Among 15 crystals that contain magnesium, the workflow searches for one with an elastic constant C12 of 41.8 GPa within 4.0 GPa. The elastic constant C12 is obtained from MACE-MPA-0 calculations in MACE, one candidate at a time. Before the search begins, the formation energy of each candidate is taken from earlier calculations and listed in the table that follows.

```
candidate	structure	formation energy (eV/atom)
MgPbTeSe	R3m	-0.7365
CaMg4Zr	P-6m2	0.0384
MgZn2Cu2O5	R3m	-1.3778
LiMg2Sc3In2	P-4m2	-0.2713
MgZn2O3	P6_3mc	-1.9703
MgSnO3	cubic perovskite	-1.6243
Mg3Si2GeSb6	P31m	0.0336
Mg2Si	antifluorite	-0.1117
MgSiO3	R32	-2.7470
Mg2SiSnO6	R3	-2.4601
LuMg2	P6_3/mmc	0.0293
Mg4TiSiO8	F-43m	-2.9494
La3Mg	Cu3Au type	-0.0235
BaMgPCl	P4/nmm	-1.3258
MgZn5Se6	P3m1	-0.8089
```

In earlier results for crystals that contain magnesium, the elastic constant C12 mostly falls as the formation energy rises, so that a higher formation energy goes with a lower elastic constant C12. The candidates are chosen accordingly. The first crystal to be calculated is CaMg4Zr, and the result is 26.8 GPa. Because the value is too low, the search turns to LiMg2Sc3In2, which has a lower formation energy (-0.2713 eV/atom). The calculation gives -0.1 GPa. The value for LiMg2Sc3In2 went in the wrong direction, despite what the formation energy suggested. The formation energy alone does not fix the result, so the search carries on. Because the value is too low, the search turns to BaMgPCl, which has a lower formation energy (-1.3258 eV/atom). The calculation gives 63.6 GPa. The last two results, joined by a straight line, meet the target at a formation energy of about -0.9649 eV/atom. Of the remaining crystals, MgZn5Se6 (-0.8089 eV/atom) is closest. It gives 43.0 GPa. The search is complete after four runs, because this crystal matches the target within the tolerance.